This search went through 8 crystals of space group P-42_1m to find one with an elastic constant C13 of 21 GPa, within 5 GPa, with the elastic constant C13 obtained for each candidate in turn from PBEsol calculations in GPAW 26.7.0. Before the search began, we collected the formation energy of each candidate from earlier calculations, as shown in the table.

```
candidate  formation energy (eV/atom)
BaTe2S                          -0.85
BaTeS2                          -1.14
MgTe3                           -0.23
MgSb2O6                         -1.71
HfGeO4                          -2.55
HfSnO4                          -2.60
MgAs2O6                         -1.48
GeSnO4                          -1.73
```

The choice of the next candidate followed earlier results for crystals of space group P-42_1m, in which a higher formation energy was mostly accompanied by a lower elastic constant C13. The first candidate was MgAs2O6, whose elastic constant C13 came out at 117 GPa. Since the value was too high, the next candidate had a higher formation energy. This was MgTe3, with a formation energy of -0.23 eV/atom, and it gave 12 GPa. Because the last result was too low, BaTe2S, with a lower formation energy of -0.85 eV/atom, was calculated next and gave 22 GPa. That result matched 21 GPa within the tolerance, so the search stopped after three runs.